The aim is to determine at which pressure the density of LaMgScO4 (I4mm) reaches 5.191 g/cm³, within 0.010 g/cm³. This is addressed with calculations at the PBE level in CP2K 2026.2. Calculations are available only at 0, 2, 4 and 8 GPa.

Starting at 0 GPa, the calculation gives 5.072 g/cm³. Pressure raises the density, as is known. As the value so far is too low, the search continues with 2 GPa, which produces 5.152 g/cm³.

Since the previous step went the right way but fell short, the next setting lies further on, at 4 GPa. It gives 5.226 g/cm³. Although 5.191 g/cm³ lies between the results for 2 GPa and 4 GPa, which are adjacent among the available settings, both results lie outside the tolerance. The best available setting is therefore 4 GPa, with 5.226 g/cm³. Linear interpolation between the two gives approximately 3.1 GPa as the point where the target would be met.